Using PBE in Quantum ESPRESSO, the minimum direct gap is calculated candidate by candidate until one of the 17 films with (100) faces comes within 0.100 eV of 3.622 eV. Each candidate's mean nearest-neighbour distance comes from earlier calculations and is shown in the following table.

```
candidate       crystal structure                   film  mean nearest-neighbour distance (Å)
K4I2O(100)                 I4/mmm                 10.7 Å                                2.894
In5Sb2As3(100)               Imm2                  6.8 Å                                2.711
AlGa2As2N(100)              I-4m2                  3.8 Å                                2.165
Al2PN(100)                  P-4m2                 16.0 Å                                2.064
SrZnPF(100)                P4/nmm                  6.1 Å                                2.388
MgGeN2(100)                Pna2_1                 11.1 Å                                1.881
Zn5Se3S2(100)               I-4m2                  6.0 Å                                2.362
LaAlO3(100)                I4/mcm                  5.4 Å                                1.961
Al5As2P3(100)                Imm2                  4.0 Å                                2.331
CdHg4Se5(100)               I-4m2                  4.4 Å                                2.614
MgPbO2(100)                P4/nmm                  9.6 Å                                2.101
YSc4N5(100)                  C2/m                 14.1 Å                                2.156
YNbO4(100)                   P2_1                  5.2 Å                                1.987
Pb4TeS3(100)                 C2/m                  7.1 Å                                2.775
KAlF4(100)                      –  7 Å, F at the surface                                1.871
Ga2In3P5(100)               I-4m2                  4.1 Å                                2.415
AlIn4P5(100)                  I-4                 18.5 Å                                2.489
```

Earlier results for films with (100) faces show that those with a larger mean nearest-neighbour distance mostly have a smaller minimum direct gap. This guides the choice of candidates.

The search begins with MgPbO2(100), which gives 1.422 eV.

The result falls short of the target. Moving to a smaller mean nearest-neighbour distance, the next candidate is KAlF4(100) (1.871 Å), which gives 6.372 eV.

By a linear estimate from the last two results, the target corresponds to a mean nearest-neighbour distance of about 1.999 Å. Among those left, YNbO4(100) is nearest with 1.987 Å. It gives 2.909 eV.

The last two results, joined by a straight line, point to a mean nearest-neighbour distance near 1.963 Å. Next is LaAlO3(100), whose mean nearest-neighbour distance of 1.961 Å is the closest remaining. The result is 3.639 eV.

Here the search is complete. This is the crystal that matches 3.622 eV.